The target is a band gap of 1.6 eV, with a tolerance of 0.2 eV, and the candidates are 8 crystals that contain gallium. Their band gap is calculated individually with LAK in VASP. All calculations use structures relaxed beforehand with r2SCAN.

For all candidates the mean atomic mass is available in advance. It is listed below.

```
candidate,mean atomic mass (u)
AlGaIn3P5 (Imm2),59.6
AlGaO3 (R32),28.9
InGaZnO4 (R3m),44.8
Y3ScGa2N6 (Pmmm),44.6
Ga2In2AsN3 (R3m),60.8
LaGaO3 (R-3c),51.3
GaIn4Sb4As (R-3m),109.1
Ga5As4P (Imm2),67.9
```

Among crystals that contain gallium, a higher mean atomic mass has mostly gone with a smaller band gap in earlier results, and the choice is made accordingly. The search begins with LaGaO3. Its band gap is 4.8 eV. The result exceeds the target. The next candidate is therefore GaIn4Sb4As, whose mean atomic mass is higher at 109.1 u. Its result is 0.0 eV. The result falls short of the target. The next candidate is therefore Ga5As4P, whose mean atomic mass is lower at 67.9 u. Its result is 1.7 eV. This crystal is therefore the one sought, and the search ends.